**Minimum direct gap of RbYO2 (R-3m) as a function of shear strain between [11-20] and [1-100]**

The search determines the shear strain between [11-20] and [1-100] at which the minimum direct gap of RbYO2 (R-3m) reaches 3.662 eV to within 0.004 eV, using PBEsol calculations in GPAW. Results are available solely for 0, +1.12, +2.25 and +3.38 %.

Run one, at +2.25 %, gives 3.688 eV. To learn which way lowers the value, which is too high, a second run at +1.12 % follows, with 3.715 eV. A linear estimate places the target at about +3.3 %. The run at the nearest setting, +3.38 %, yields 3.661 eV. As this lies within the tolerance, no further runs are needed. The search took three runs.